I want to know at which strain along [010] under uniaxial stress the transverse strain of Al2In2P3N (Pmm2) reaches 0.894 %, within 0.090 %. I answer this with PET-OMAD-S calculations in UPET 0.3.1. The available runs cover -3, -1.5, +1.5 and +3 % and nothing in between.

The run at -1.5 % comes out at 0.410 %.
At this point the value was too low, and it is known that a crystal that is stretched in one direction usually shrinks across it. Following that, I tried -3 %, which gave 0.853 %.
That is within the tolerance, so I ended the search here after two runs.